Screening of crystals of two elements for a chosen Debye temperature

I wanted to find which of 12 crystals of two elements has a Debye temperature of 642.5 K, within 20.0 K, calculating the Debye temperature for one candidate at a time with BLYP in SIESTA. The table below gives the mean nearest-neighbour distance of each candidate, taken from earlier calculations.

| candidate | structure | mean nearest-neighbour distance (Å) |
|---|---|---|
| ScN | rock salt | 2.281 |
| TiN | rock salt | 2.153 |
| WO3 | P6/mmm | 1.930 |
| NiSi | P2_13 | 2.425 |
| YAu | CsCl type | 3.135 |
| ZrN | rock salt | 2.328 |
| LiMg | CsCl type | 2.984 |
| WO3 | P4/nmm | 1.852 |
| VIr | P4/mmm | 2.705 |
| ScF3 | ReO3 type | 2.041 |
| AlNi | CsCl type | 2.541 |
| WO3 | ReO3 type | 1.934 |

To choose among the candidates, I rely on earlier results for crystals of two elements, which show that those with a larger mean nearest-neighbour distance mostly have a lower Debye temperature.

I started with YAu and obtained 199.4 K. The result is below the target. Next came ScN, with a smaller mean nearest-neighbour distance of 2.281 Å, which gave 857.7 K. Linear estimate: mean nearest-neighbour distance of about 2.560 Å. Nearest remaining candidate: AlNi, 2.541 Å. Result: 459.4 K. From a straight line through the last two results, the target lies at a mean nearest-neighbour distance of about 2.421 Å. The run for NiSi, the nearest remaining candidate at 2.425 Å, gave 302.1 K. Against the rule of thumb, NiSi moved away from the target. Since the mean nearest-neighbour distance does not decide everything, I carried on. To bring the value up, I picked ZrN, with a smaller mean nearest-neighbour distance (2.328 Å), and got 638.4 K. With this result inside the tolerance, I have found the crystal, after five runs.